For IrSi (Pnma), the pressure is varied until the lattice parameter c comes within 0.0008 Å of 6.2660 Å, with each setting calculated in VASP 6.6.1 at the r2SCAN level. Runs are restricted to the settings 0, 2.5, 5, 7.5 and 10 GPa.

A first calculation at 5 GPa yields 6.2711 Å. The next setting is 7.5 GPa, since the value so far is too high and pressure usually shortens the lattice parameters. The run with 7.5 GPa returns 6.2687 Å. A straight line through the last two runs reaches the target at about 10.3 GPa. The nearest available setting, 10 GPa, is used next and gives 6.2657 Å. This result is accepted as within the tolerance, and the search is concluded.